Our task is to find, among 8 point defects in crystals that contain antimony, a crystal with a maximum gap near the Fermi level of 0.368 eV, within 0.020 eV. Each candidate gets its own PBE calculation in the unnamed plane-wave code.

Earlier calculations tell us the distance to the site's neighbours of all the candidates. Let us write them down.

| candidate | crystal structure | defect | mean distance to neighbours (Å) |
|---|---|---|---|
| Mg3SbAs | Pmm2 | Na-doped, cell of 30 atoms | 3.073 |
| KBa4Sb3O | Fmmm | La-doped, cell of 36 atoms | 2.162 |
| AlGaSbAs | R3m | Ge-doped, +0.8% biaxial strain in the (0001) plane, cell of 28 atoms | 2.505 |
| ZnSb2O4 | P4_2/mbc | Mn-doped, cell of 28 atoms | 2.169 |
| Al2InSb3 | Cm | Zn-doped, cell of 24 atoms | 2.677 |
| KSbO3 | R-3 | Ge-doped, cell of 40 atoms | 1.945 |
| Bi2Sb2As2Te7Se2 | – | P-doped, sheet, cell of 30 atoms | 2.960 |
| TaRuSb | half-Heusler | Ir-doped, cell of 24 atoms | 2.705 |

If we look at earlier results for point defects in crystals that contain antimony, a larger distance to the site's neighbours mostly comes with a smaller maximum gap near the Fermi level. We choose the next candidate with that in mind. First up is La-doped KBa4Sb3O. It comes out at 0.705 eV. The result is above the target, so we go for a larger distance to the site's neighbours. With Ge-doped AlGaSbAs, at 2.505 Å, we get 0.359 eV. So this is the crystal we are looking for, and we stop after two runs.